Runs with BLYP in VASP were carried out on HgS (zinc blende) to find the volume per atom that gives a pressure of -1.3 GPa, within 0.5 GPa. For this question, results can be obtained at 25.047, 25.128, 28.323, 28.901 and 30.058 Å³ only.

A first run was made at 25.128 Å³, giving 8.7 GPa. The result so far is too high. Given that a smaller volume means a higher pressure, the appropriate next setting is 28.901 Å³, and the value obtained with it is 0.3 GPa. A linear estimate from the last two runs places the target near 29.620 Å³. The closest available setting is 30.058 Å³, where -1.2 GPa was obtained. The value is accepted, since it falls within the tolerance of the target. The search ends after three runs.